**Search over share of Te replaced by Se for a target formation energy of Li2YSbTe4 (P2/m)**

We look for the share of Te replaced by Se that brings the formation energy of Li2YSbTe4 (P2/m) to −0.86 eV/atom, to within 0.02 eV/atom, with PET-OMAD-S calculations run in UPET. No setting other than 0, 25, 50, 75 and 100 % can be run.

We start at 25 % and obtain −0.96 eV/atom. The result is below the target, and the direction to move is not yet known. A run at 50 % gives −0.98 eV/atom.

The value moved away from the target, so we turn around and try 0 %, which gives −0.87 eV/atom. After three runs, the search ends at 0 % with −0.87 eV/atom, which meets the target of −0.86 eV/atom.

All runs described above appear below in the order in which they were carried out.

```
share replaced (%)  formation energy (eV/atom)
25                                       −0.96
50                                       −0.98
0                                        −0.87
```